# Finding the biaxial strain in the (001) plane that gives AlFeCo2 (Heusler) a target maximum zone-centre phonon frequency without LO shift

Task: find the biaxial strain in the (001) plane at which the maximum zone-centre phonon frequency without LO shift of AlFeCo2 (Heusler) reaches 377.3 cm⁻¹, within 0.8 cm⁻¹. Each run calculates the maximum zone-centre phonon frequency without LO shift with PBEsol in the unnamed code. Runs are possible only at -3, -2, -1 and 0 %.

A first run at -1 % yields 367.2 cm⁻¹. This is too low, and one run does not show which way to go, so a second run is made at -3 %. It gives 377.0 cm⁻¹. The result lies within the tolerance of the target, and the search stops after two runs.